Calculations with PBE in VASP are used to find the share of Ga replaced by Ge at which the lattice parameter c of Ga2O3 (C2/m) comes to 5.8834 Å, to within 0.0080 Å. Calculations are available only at 0, 8.33, 12.5 and 25 %.

A first calculation at 25 % yields 6.0465 Å. A value that is too high at the very edge of the range leaves only one direction open. Accordingly, 8.33 % is tried next, with a result of 5.9104 Å.

The change was in the right direction, though insufficient. Continuing further, a run at 0 % gives 5.8832 Å. With this result inside the tolerance, the search is complete after three runs. By interpolation between the runs, the exact target of 5.8834 Å would correspond to about 0.06 %.

The table below summarises every run described above, in the sequence in which it was performed.

\begin{tabular}{lr}
\hline
share replaced (\%) & c (Å) \\
\hline
25 & 6.0465 \\
8.33 & 5.9104 \\
0 & 5.8832 \\
\hline
\end{tabular}